## A screen of crystals of space group Cm for a chosen effective electron mass

We screened 10 crystals of space group Cm for an effective electron mass of 0.07 mₑ, within 0.01 mₑ, by calculating one candidate at a time with PBE in VASP.

For each candidate, the band gap had been obtained in earlier calculations. These values are shown below.

| candidate | band gap (eV) |
|---|---|
| Ga3In2As2P3 | 0.5 |
| Y3AlInN5 | 1.8 |
| GeSnSb4S8 | 0.4 |
| Hf2SiGeO8 | 4.3 |
| Mg2Zn2SiGeO8 | 2.6 |
| Zn3HgTe2SeS | 0.3 |
| Mg2ZnCdTe4 | 1.3 |
| ScAl4GaN6 | 3.4 |
| Al5Ga3Sb2As6 | 0.6 |
| Y2AlInN4 | 1.4 |

Previous results on crystals of space group Cm showed the band gap and the effective electron mass mostly rising together, those with a larger band gap having a larger effective electron mass. This guided the search.

For Y3AlInN5, calculated first, the effective electron mass came out as 0.30 mₑ. Since the value exceeded the target, the next candidate was chosen with a smaller band gap. The calculation for GeSnSb4S8 (0.4 eV) yielded 0.18 mₑ. As the result was too high, Zn3HgTe2SeS followed, with a smaller band gap of 0.3 eV. It gave 0.05 mₑ. The search terminated after three runs without identifying the wanted crystal. Its band gap was constrained by the results and the guiding rule to lie between 0.3 eV and 0.4 eV, yet the untried candidates all lay outside this range. The result closest to it was 0.05 mₑ, obtained for Zn3HgTe2SeS.